### Screening of crystals that contain carbon for a target bulk modulus

The search concerned 13 crystals that contain carbon. A bulk modulus of 191.6 GPa, with a tolerance of 8.0 GPa, was to be found, and the candidates were calculated one at a time at the PET-OMAD-S level with UPET. For each candidate, the volume per atom was determined in earlier calculations. These values are listed in the following table.

```
candidate   structure  volume per atom (Å³)
TiTa2NbC4       I-4m2                 10.71
Nb5Al2C3         R-3m                 13.71
Ta2NbC3        I4/mmm                 10.97
Si3Sn2C5          R3m                 12.51
Cs3RbPd2C4         Cm                 27.62
HfTa6C7          Immm                 11.09
NbSiC2           P3m1                 12.17
Ta3NbC4        P4/mmm                 10.96
Si5SnC2            Cm                 16.16
HfNbC2         P4/nmm                 11.60
Y2C3N6           C2/m                 12.50
Si3C            P-3m1                 14.52
Ti2VC3         I4/mmm                  9.49
```

Since, for crystals that contain carbon, a larger volume per atom has mostly been accompanied by a lower bulk modulus in earlier results, candidates are chosen with this in view.

1. Y2C3N6 was calculated first, yielding a bulk modulus of 105.0 GPa.
2. The value falls short of the target. Accordingly, TiTa2NbC4, whose volume per atom is smaller at 10.71 Å³, was calculated next and yielded 281.2 GPa.
3. A linear estimate from the last two results indicated a volume per atom of about 11.62 Å³. The nearest remaining candidate, HfNbC2 (11.60 Å³), yielded 252.4 GPa.
4. A result above the target was obtained, so NbSiC2 was selected, having a larger volume per atom of 12.17 Å³. The calculation gave 194.4 GPa.

This crystal is therefore the one that was sought, and the search is ended.